# Looking through crystals of space group Pmn2_1 for a given mean nearest-neighbour distance

We look for a mean nearest-neighbour distance of 2.5219 Å, to within 0.0200 Å, among 10 crystals of space group Pmn2_1, calculating the candidates one by one with r2SCAN in the unnamed code. The table below lists the known mean atomic mass of each candidate.

| candidate | mean atomic mass (u) |
|---|---|
| Ru4SiGe | 84 |
| ZrTiSi2 | 49 |
| ZnAu2SiS4 | 77 |
| HfWO4 | 71 |
| InHO2 | 37 |
| TiPtSiGe | 86 |
| In2AsP | 84 |
| HfGeO4 | 53 |
| ScNbB2 | 40 |
| ScTiO3 | 28 |

Within crystals of space group Pmn2_1, earlier results show the mean atomic masses and mean nearest-neighbour distances mostly rising together, with a higher mean atomic mass usually meaning a larger mean nearest-neighbour distance. This is what guides our choice.

For the first candidate, ZnAu2SiS4, the calculation gives 2.2181 Å.

Since this falls short, the next candidate should have a higher mean atomic mass. We take TiPtSiGe, with 86 u, and get 2.5259 Å.

The value agrees with the target within the tolerance, and the search is complete after two runs.